**Screening of crystals of space group I4/mmm that contain oxygen by degree of spin polarisation near the Fermi level**

The question is which of 10 crystals of space group I4/mmm that contain oxygen has a degree of spin polarisation near the Fermi level of 46.96 %, within 3.00 %. Candidates were calculated one after another with PBE using CP2K.

For all candidates, the mean atomic mass is known in advance, as listed below.

```
candidate	mean atomic mass (u)
Na2Ti2Sb2O	57.32
La2NiO4	57.22
Ba2RuO4	62.82
SrCaFe2O4	37.92
Mn2Bi2Se2O3	81.53
SrCaCr2O4	36.96
Sr2RhO4	48.88
Sr2Fe2S2OF2	45.01
Sr2VO4	41.45
Sr2IrS2O2	66.23
```

In the search, use was made of the tendency, seen in earlier results for crystals of space group I4/mmm that contain oxygen, of a higher mean atomic mass to go mostly with a lower degree of spin polarisation near the Fermi level.

A value of 75.56 % was obtained for the first candidate, Sr2Fe2S2OF2. As the value exceeded the target, Na2Ti2Sb2O, whose mean atomic mass is higher at 57.32 u, was calculated next and gave 17.18 %. The two most recent results, joined by a straight line, point to a mean atomic mass of roughly 51.04 u. Sr2RhO4, with 48.88 u, is the nearest remaining candidate, and its calculation gave 47.71 %. This crystal is thus the one that was looked for, and no further candidates were calculated.